**Finding the strain along [11-20] under uniaxial stress that gives PdTe2 (CdI2 type) a chosen Fermi velocity**

The aim here is a Fermi velocity of 6.856 ×10⁵ m/s for PdTe2 (CdI2 type), to within 0.020 ×10⁵ m/s, by adjusting the strain along [11-20] under uniaxial stress. Each trial is a calculation with WC in SIESTA 5.4.2. It helps to keep in mind that the calculations cover just -4.5, -3, -1.5 and 0 %, and nothing beyond these settings.

The search opens at 0 %, with a result of 6.778 ×10⁵ m/s. The first run already used a setting at one end of the available range, and its result came out too low. That leaves only settings on one side to try, so the next run uses −1.5 %. It gives 6.813 ×10⁵ m/s. The last two points, joined by a straight line, suggest about −3.3 %. So the next run is at −3 %, the nearest setting, with a result of 6.890 ×10⁵ m/s. Here the search comes up empty. The results for −3 % and −1.5 % lie on either side of 6.856 ×10⁵ m/s, and there is no setting between them to try. Neither is within the tolerance, though −3 % is the closer one, with 6.890 ×10⁵ m/s. Joining the two results with a straight line gives an estimate of about −2.3 %.